The question for K2CaC2O6 (R-3m) is at which biaxial strain in the (10-10) plane its volume per atom reaches 12.756 Å³, within 0.030 Å³. We answer it with LDA calculations in CP2K 2026.2. The settings available for runs are -3, -2, -1 and 0 %, and only those.

Starting point: 0 %, which gives 12.912 Å³. So far the result is too high. We know that stretching a crystal usually gives it more volume, so that points to -1 % as the next setting. It gives 12.736 Å³.

Good enough: it is inside the tolerance band around 12.756 Å³, so no further runs are needed. An interpolation between the runs gives about -0.89 % as the setting for exactly 12.756 Å³.